**Screening of crystals that contain gallium for a target minimum direct gap**

It was to be determined which of 13 crystals that contain gallium has a minimum direct gap of 1.045 eV within 0.100 eV. Candidates were calculated one after the other using SIESTA at the PBEsol+D3 level. The crystal structures had been relaxed beforehand with PBEsol.

The mean atomic mass, already known for each candidate, is listed in the following table.

```
candidate          mean atomic mass (u)
Al2GaIn2N5 (R3m)                     42
AlGaInAs3 (Cm)                       73
LaGaO3 (R-3c)                        51
GaAlN2 (P-4m2)                       31
AlGaSe3 (Cm)                         67
GaAlSb2 (P-4m2)                      85
AlGaTe3 (Cm)                         96
GaAlN2 (P3m1)                        31
Ga5InAs6 (R3)                        76
Al3Ga2InP6 (Cm)                      43
LiGa2AgS4 (I-42m)                    48
AlGa2N3 (I-4m2)                      35
GaN (zinc blende)                    42
```

Among crystals that contain gallium, a higher mean atomic mass has mostly been found together with a smaller minimum direct gap in earlier results. The choice of the next candidate is guided by this.

The calculations began with Al3Ga2InP6, whose minimum direct gap came out as 1.613 eV.

A result above the target was obtained, so LaGaO3 was selected, having a higher mean atomic mass of 51 u. The calculation gave 3.738 eV.

Contrary to the rule of thumb, the result for LaGaO3 departed from the target. The mean atomic mass alone is thus insufficient as a guide, and the search was continued. Since the last result was too high, a candidate with a higher mean atomic mass was taken. For AlGaTe3 (96 u), 0.526 eV was obtained.

A linear estimate from the last two results placed the target at a mean atomic mass of about 89 u. The nearest candidate left was GaAlSb2 (85 u), which gave 0.629 eV.

The value falls short of the target. Accordingly, Ga5InAs6, whose mean atomic mass is lower at 76 u, was calculated next and yielded 0.270 eV.

The result for Ga5InAs6 moved away from the target, contrary to the rule of thumb. The mean atomic mass is therefore not the only factor, and the search was continued. Since the last result was too low, a candidate with a lower mean atomic mass was taken. For AlGaSe3 (67 u), 0.989 eV was obtained.

The target of 1.045 eV is thus met within the tolerance, and the search is concluded after six runs.